The goal is a lattice parameter a of 14.92 Å for La2V2O9 (C2/m), within 0.02 Å. We vary the pressure and calculate with SevenNet-l3i5 in SevenNet. Calculations are available only at 0, 2.5, 5, 7.5 and 10 GPa.

The search begins at 2.5 GPa, with a result of 15.05 Å. The current result is too high. It is known that pressure usually shortens the lattice parameters. The search therefore moves to 5 GPa, which gives 14.92 Å. The result lies within the tolerance. The search ends after two runs.